**Finding the pressure at which CaMoO3 (cubic perovskite) reaches a wanted density**

We look for the pressure at which CaMoO3 (cubic perovskite) has a density of 5.076 g/cm³ (to within 0.010 g/cm³), using PBE in VASP. Runs can be performed at 0, 3, 6 and 12 GPa, but not at any intermediate setting.

A first run at 0 GPa gives 4.933 g/cm³. The result so far is too low. Since pressure raises the density, we move to 6 GPa, which gives 5.083 g/cm³. The result falls within the tolerance, and no further runs are needed. By interpolation, the setting for exactly 5.076 g/cm³ is close to 5.72 GPa.